Finding the pressure at which BeO (wurtzite) reaches a target elastic constant C33

In this protocol the pressure is varied until the elastic constant C33 of BeO (wurtzite), calculated with PBEsol in VASP, matches 481 GPa within 4 GPa. Within the present set of calculations, the setting can take only the values 0, 3, 6 and 12 GPa, and values in between are not accessible.

Starting at 0 GPa, we obtain 474 GPa. The extreme setting used in the first run produced a value that was too low, which leaves only one side of the range open. The run with 6 GPa follows and gives 509 GPa. Since the results at 0 GPa and 6 GPa bracket the target, we continue at 3 GPa, which lies between them, and obtain 492 GPa. No available setting meets the tolerance. The target of 481 GPa lies between the results for the neighbouring settings 0 GPa and 3 GPa, but neither comes close enough. The closer of the two is 0 GPa, with 474 GPa, and a straight line between the two results reaches the target at about 1.2 GPa.